Finding a target volume per atom among crystals that contain selenium

We search among 10 crystals that contain selenium for one whose volume per atom equals 27.1 Å³ to within 1.0 Å³. Each candidate is calculated in turn, using PBE in VASP 6.6.1. Each candidate's mean atomic mass, known beforehand, appears in the table that follows.

```
candidate,structure,mean atomic mass (u)
MoSe3,Fm-3m,83
Sn4SeS3,P1,81
MgZn3Se3S,P3m1,61
Ga2GeSe3,P-4m2,75
Zr3SnSe,P4mm,94
Sb2Se5,P6/mmm,91
Mg3Se,Cu3Au type,38
Be3Se2S,P6_3mc,36
Sb2Se3,Cmmm,96
ZnBeSe,P3m1,51
```

Among crystals that contain selenium, a higher mean atomic mass has mostly gone together with a larger volume per atom in earlier results, and the search uses this to decide which candidate to try.

Our first calculation is for Ga2GeSe3, and it returns a volume per atom of 24.8 Å³. Since the value lies below the target, we turn to a crystal with a higher mean atomic mass, namely Sn4SeS3 with 81 u, and obtain 27.0 Å³. This is within the tolerance around the target of 27.1 Å³, so the crystal sought has been found.